**Progress on finding the pressure that gives AlGaSbAs (R3m) the wanted minimum direct gap**

Our aim was to locate the pressure at which AlGaSbAs (R3m) has a minimum direct gap of 0.25 eV, allowing a deviation of 0.02 eV, and we did this through a series of PBE calculations in CP2K 2026.2. The set of settings we were able to run comprises 0, 1, 2 and 3 GPa and nothing else.

At 0 GPa, the first calculation returned 0.19 eV. Since the first result was too low and had come from a setting at the edge of the range, every remaining candidate lay on a single side of it. The search moved to 2 GPa, and this run gave 0.36 eV.

From a linear estimate based on the last two runs we expected the target at about 0.7 GPa, so we ran at 1 GPa, the closest setting available, and obtained 0.29 eV. The search ended without a setting that meets the tolerance. The target of 0.25 eV lies between the results for the neighbouring settings 0 GPa and 1 GPa, but neither comes close enough, and the nearer of the two is 1 GPa with 0.29 eV. A straight line between the two results reaches the target at about 0.6 GPa.